Selecting among films that contain sulfur by electron affinity

The task is to find which of 9 films that contain sulfur has an electron affinity of 4.520 eV, within 0.040 eV. The electron affinity is calculated for one candidate at a time with LDA in GPAW 26.7.0. A prior relaxation with HSE06 provided the crystal structures for these calculations.

The table below collects the band gap of all candidates, as obtained in earlier calculations.

<table>
<tr><th>candidate</th><th>crystal structure</th><th>film</th><th>band gap (eV)</th></tr>
<tr><td>MgS(11-20)</td><td>wurtzite</td><td>18.1 Å</td><td>3.16</td></tr>
<tr><td>Bi2SO2(001)</td><td>Pnnm</td><td>9.5 Å</td><td>0.32</td></tr>
<tr><td>CdHgS2(100)</td><td>Pna2_1</td><td>7.2 Å</td><td>1.08</td></tr>
<tr><td>AgSbS(100)</td><td>Pnma</td><td>6.2 Å</td><td>0.40</td></tr>
<tr><td>Cu2SiS3(110)</td><td>Cmc2_1</td><td>16.3 Å</td><td>1.45</td></tr>
<tr><td>BeAg2SnS4(100)</td><td>I-4</td><td>14.1 Å</td><td>1.30</td></tr>
<tr><td>ZnAlPS(11-20)</td><td>R3m</td><td>17.2 Å</td><td>1.85</td></tr>
<tr><td>Ba2SrS3(100)</td><td>Immm</td><td>11.0 Å</td><td>1.58</td></tr>
<tr><td>Sc2TeS2(010)</td><td>Immm</td><td>5.1 Å</td><td>1.61</td></tr>
</table>

Earlier results for films that contain sulfur show that those with a larger band gap mostly have a smaller electron affinity. The search uses this to choose the next candidate.

1. For Sc2TeS2(010), the first candidate, the result is 4.257 eV.
2. To raise the result, the search moves to a smaller band gap, choosing BeAg2SnS4(100) (1.30 eV). Its result is 4.219 eV.
3. The rule of thumb fails for BeAg2SnS4(100), whose result is further from the target. Other factors besides band gap play a part, and the search continues. Since the value is below the target, a crystal with a smaller band gap is chosen next. This is AgSbS(100), at 0.40 eV, and it gives 4.532 eV.

The result is close enough to the target, and the search stops at this crystal.